CdTiO3 (Pna2_1): biaxial strain in the (010) plane required for a target mean nearest-neighbour distance

The question is at which biaxial strain in the (010) plane the mean nearest-neighbour distance of CdTiO3 (Pna2_1) reaches 1.9886 Å, within 0.0010 Å. Calculations with PBEsol in Quantum ESPRESSO 7.5 answer it. No settings other than -2.25, -1.5, -0.75 and 0 % were accessible to the calculations.

Starting at 0 %, the result is 1.9688 Å. The value from the first run, made at an extreme setting, lies below the target. With the search thus confined to one side, -0.75 % follows and gives 1.9788 Å. Drawn through the last two runs, a straight line meets the target at about -1.49 %. The next run is at -1.5 %, the nearest setting, and gives 1.9886 Å. This lies within the tolerance, and the search ends after three runs.